Screening crystals of space group P-3m1 that contain sulfur by density

One of 13 crystals of space group P-3m1 that contain sulfur is to be found whose density is 6.073 g/cm³, to within 0.200 g/cm³. optB86b-vdW calculations in VASP 6.6.1 treat one candidate at a time. For all candidates, the mean atomic mass is already available:

| candidate | mean atomic mass (u) |
|---|---|
| La2SO2 | 68 |
| Pb3Se2S | 135 |
| WMoS4 | 68 |
| ReWS4 | 83 |
| WSnS4 | 72 |
| MoSeS | 69 |
| BeS | 21 |
| Sn2PbSe2S | 106 |
| NbSeS | 68 |
| Sb2S3 | 68 |
| Ge3Se2S | 68 |
| TiSnS4 | 49 |
| Hf3Se2S4 | 91 |

Earlier results for crystals of space group P-3m1 that contain sulfur show that those with a higher mean atomic mass mostly have a higher density. This guides the choice. The first candidate is Sb2S3. Its density comes out as 4.557 g/cm³. To raise the result, the next crystal has a higher mean atomic mass: Hf3Se2S4, 91 u, giving 6.603 g/cm³. Linear estimate from the last two results: mean atomic mass about 85 u. The nearest remaining candidate, ReWS4 at 83 u, gives 7.756 g/cm³. Against the rule of thumb, the result for ReWS4 lies further from the target. Mean atomic mass alone does not decide the outcome, and the search goes on. To lower the result, the next crystal has a lower mean atomic mass: MoSeS, 69 u, giving 5.966 g/cm³. That is the crystal we were looking for, found after four runs.